## Locating a crystal with a chosen band gap among crystals of three elements

Which of 10 crystals of three elements has a band gap of 1.210 eV, within 0.050 eV? We answer this by calculating one candidate at a time with vdW-DF2 in VASP. The calculations used structures that had first been relaxed with HSE06.

The table below lists the mean atomic mass of each candidate, which is already known.

```
candidate        mean atomic mass (u)
AuSbTe (C2/c)                  148.78
BaNiO2 (Cmcm)                   57.01
GaAgO2 (R-3m)                   52.40
Ga2GeTe (I-42d)                 84.92
SrNiO2 (Cmcm)                   44.58
CaMoO4 (I4_1/a)                 33.34
NiPbO2 (Cmcm)                   74.47
Sr2NF (Fd-3m)                   52.06
CaNiO2 (Cmcm)                   32.69
AlAgO2 (R-3m)                   41.71
```

Previous results for crystals of three elements suggest a rule we can use here: a higher mean atomic mass mostly comes with a smaller band gap. We pick candidates accordingly.

The first candidate is CaMoO4. Its band gap comes out as 3.593 eV.

Too high. The next candidate should have a higher mean atomic mass, so we take Ga2GeTe, whose mean atomic mass is 84.92 u. Result: 0.000 eV.

The last two results, on a straight line, point to a mean atomic mass of roughly 67.55 u. Among those left, NiPbO2 is closest (74.47 u). Result: 0.355 eV.

From a linear estimate through the two most recent results, the target should lie at a mean atomic mass of about 49.30 u. The next candidate is Sr2NF, with 52.06 u, and it gives 1.189 eV.

The search is complete: this is the crystal we were after, found after four runs.